## Ge5Te3Se2 (R-3m): adjusting pressure to reach a set volume per atom

The volume per atom of Ge5Te3Se2 (R-3m) should come to 24.37 Å³, within 0.04 Å³. The pressure that achieves this is sought with r2SCAN in VASP. Runs are possible only at 0, 0.5, 1, 1.5 and 2 GPa.

Run one: 0 GPa, giving 24.76 Å³. Because pressure lowers the volume per atom, a value that is too high calls for a move toward 1 GPa. There the result is 24.35 Å³. Here the search ends, since the result is within the tolerance.